Calculations with PBEsol in the unnamed code are run on one candidate at a time to find which of 11 films that contain selenium has an ionisation energy of 5.033 eV, within 0.050 eV. The following table lists the candidates together with their mean nearest-neighbour distance, which earlier calculations had already provided.

<table>
<tr><th>candidate</th><th>crystal structure</th><th>film</th><th>mean nearest-neighbour distance (Å)</th></tr>
<tr><td>Mg2Zn2SeS3(11-20)</td><td>P3m1</td><td>7.9 Å</td><td>2.330</td></tr>
<tr><td>CdHgTeSe(11-20)</td><td>R3m</td><td>8.9 Å</td><td>2.639</td></tr>
<tr><td>Zn4HgTe2Se3(11-20)</td><td>R3m</td><td>6.2 Å</td><td>2.477</td></tr>
<tr><td>Ge3Sn3Te3SeS2(010)</td><td>Cm</td><td>6.2 Å</td><td>2.572</td></tr>
<tr><td>Zn4CdTeSe4(11-20)</td><td>R3m</td><td>6.1 Å</td><td>2.444</td></tr>
<tr><td>GaCdSbSe(11-20)</td><td>R3m</td><td>19.4 Å</td><td>2.541</td></tr>
<tr><td>Zn4TeSe2S(100)</td><td>I-42m</td><td>14.2 Å</td><td>2.356</td></tr>
<tr><td>Pb5Te4Se(110)</td><td>I4/mmm</td><td>6.4 Å</td><td>2.966</td></tr>
<tr><td>Cd2TeSe(11-20)</td><td>P3m1</td><td>8.9 Å</td><td>2.636</td></tr>
<tr><td>Pb2TeSe(001)</td><td>C2/m</td><td>21.8 Å</td><td>3.026</td></tr>
<tr><td>Sc2Ge2Te4Se(010)</td><td>Cm</td><td>11.5 Å</td><td>2.712</td></tr>
</table>

Earlier results for films that contain selenium show that those with a larger mean nearest-neighbour distance mostly have a lower ionisation energy, and this guided the choice of candidates.

The search starts with Ge3Sn3Te3SeS2(010), whose ionisation energy comes out at 4.526 eV. That result is too low, so the next candidate is a crystal with a smaller mean nearest-neighbour distance: Zn4TeSe2S(100), whose mean nearest-neighbour distance is 2.356 Å. It gives 4.770 eV. Being below the target, this calls for a smaller mean nearest-neighbour distance. The next candidate is therefore Mg2Zn2SeS3(11-20), whose mean nearest-neighbour distance of 2.330 Å leads to 6.007 eV. For this search, the expected mean nearest-neighbour distance lay between 2.330 Å and 2.356 Å, as indicated by the results so far and by the rule used to choose candidates. Since no untried candidate has a mean nearest-neighbour distance in that window, the search was ended there. The closest value came from Zn4TeSe2S(100), at 4.770 eV.